This section determines the share of N replaced by O at which Al2Ga3N5 (Cm) attains a lattice parameter c of 8.0876 Å, within 0.0200 Å, using PBEsol calculations carried out in VASP. Calculations are available at 0, 6.67, 10 and 20 % and at no other settings.

Starting at 6.67 % gives a value of 7.7342 Å.

This is too low. Since a single run does not show in which direction to move, a second run is made at 0 %. It gives 7.7049 Å.

Because that step led away from the target, the next run goes to the other side, at 20 %. It gives 8.0948 Å.

This lies within the tolerance of the target, and the search ends after three runs.